Goal: find the biaxial strain in the (001) plane that brings the mean nearest-neighbour distance of Ni2PdPtGe4 (Pm) to 2.4547 Å, give or take 0.0005 Å. Method: MACE-MPA-0, code: MACE. Calculations can be done at 0, +0.75, +1.5 and +2.25 %, and at no other setting.

We start at 0 % and get 2.4486 Å. The current result is too low. It helps to recall that stretching a crystal usually moves its atoms apart. Following that, we moved to +0.75 %, with a result of 2.4517 Å.

Drawing a straight line through the last two points puts the target near +1.48 %. So we go to +1.5 %, which gives 2.4550 Å. This is close enough. The answer is +1.5 %, with 2.4550 Å.